**Selecting one of the films with (10-10) faces by its maximum atomic spin moment**

The maximum atomic spin moment is to be calculated with PBE in FLEUR, one crystal at a time, until one of 10 films with (10-10) faces is found with a value of 4.2 μB, within 0.1 μB.

For each candidate, the table lists the density of states near the Fermi level obtained in earlier calculations.

```json
[
  {"candidate": "AlCo(10-10)", "crystal structure": "R-3m", "film": "6.3 Å", "DOS within 0.2 eV of the Fermi level (states/eV per atom)": 1.0},
  {"candidate": "Mn3Bi2As(10-10)", "crystal structure": "–", "film": "11 Å, As at the surface", "DOS within 0.2 eV of the Fermi level (states/eV per atom)": 0.5},
  {"candidate": "Ni(10-10)", "crystal structure": "–", "film": "9 Å, Ni at the surface", "DOS within 0.2 eV of the Fermi level (states/eV per atom)": 1.9},
  {"candidate": "Mn3Zn3Te4Se2(10-10)", "crystal structure": "–", "film": "11 Å, Se at the surface", "DOS within 0.2 eV of the Fermi level (states/eV per atom)": 0.3},
  {"candidate": "MnZnTe2(10-10)", "crystal structure": "–", "film": "11 Å, Te at the surface", "DOS within 0.2 eV of the Fermi level (states/eV per atom)": 0.4},
  {"candidate": "CoRu(10-10)", "crystal structure": "P-3m1", "film": "9.2 Å", "DOS within 0.2 eV of the Fermi level (states/eV per atom)": 1.2},
  {"candidate": "Ni3Au(10-10)", "crystal structure": "–", "film": "9 Å, Au at the surface", "DOS within 0.2 eV of the Fermi level (states/eV per atom)": 1.6},
  {"candidate": "MnBi(10-10)", "crystal structure": "–", "film": "11 Å, Bi at the surface", "DOS within 0.2 eV of the Fermi level (states/eV per atom)": 0.5},
  {"candidate": "Mn3Bi2P(10-10)", "crystal structure": "–", "film": "11 Å, P at the surface", "DOS within 0.2 eV of the Fermi level (states/eV per atom)": 0.5},
  {"candidate": "CrSb(10-10)", "crystal structure": "–", "film": "10 Å, Sb at the surface", "DOS within 0.2 eV of the Fermi level (states/eV per atom)": 0.5}
]
```

For films with (10-10) faces, earlier results suggest that the density of states near the Fermi level and the maximum atomic spin moment mostly move in opposite directions. Candidates with a higher density of states near the Fermi level are therefore expected to have a smaller maximum atomic spin moment.

Candidate 1 is Ni(10-10), giving 0.7 μB. The value is too low. We move to a lower density of states near the Fermi level and take Mn3Bi2As(10-10) (0.5 states/eV per atom), which gives 3.6 μB. Because the last result falls short of the target, Mn3Zn3Te4Se2(10-10) is taken next for its lower density of states near the Fermi level of 0.3 states/eV per atom. Its result is 4.2 μB. With this the search is complete. This crystal meets the target of 4.2 μB within the tolerance.